Which of 8 crystals that contain aluminium has a maximum zone-centre phonon frequency without LO shift of 350 cm⁻¹, within 4 cm⁻¹? This was determined by calculating the maximum zone-centre phonon frequency without LO shift of one candidate at a time in GPAW 26.7.0 with PBE. The following table lists the previously calculated bulk modulus of each candidate.

```
candidate           bulk modulus (GPa)
GaAlAs2 (R3m)                       65
AlInTe3 (P6_3/mmc)                  43
Al2CoRu (P4/mmm)                   188
Al2CS (R3m)                         89
AlIn2SbP2 (I-4m2)                   57
AlGaBi2 (P-4m2)                     37
InAlSb2 (P-4m2)                     44
AlGaIn2Sb4 (Pmm2)                   42
```

Since earlier results for crystals that contain aluminium show that a higher maximum zone-centre phonon frequency without LO shift is mostly found together with a higher bulk modulus, the candidates were chosen accordingly.

For InAlSb2, taken as the first candidate, 300 cm⁻¹ is obtained. This is too low, so a crystal with a higher bulk modulus is taken next: GaAlAs2, with a bulk modulus of 65 GPa. It gives 349 cm⁻¹. The result lies within tolerance, so this is the crystal being searched for.